At which biaxial strain in the (001) plane does the minimum direct gap of C (diamond) come to 5.50 eV, within 0.01 eV? Calculations with PBE+D3(BJ) in SIESTA 5.4.2 give the answer. Calculations are available only at the following settings: -2.25, -1.5, -0.75 and 0 %.

Starting at 0 %, we obtain 5.66 eV. With the first run at the edge of the range and its value too high, there is just one direction left. We continue with −0.75 % and obtain 5.61 eV. From a linear estimate based on the last two runs, the target should lie at about −2.40 %. Running at −2.25 %, the closest available setting, gives 5.50 eV. Since this is within the tolerance, the search is complete.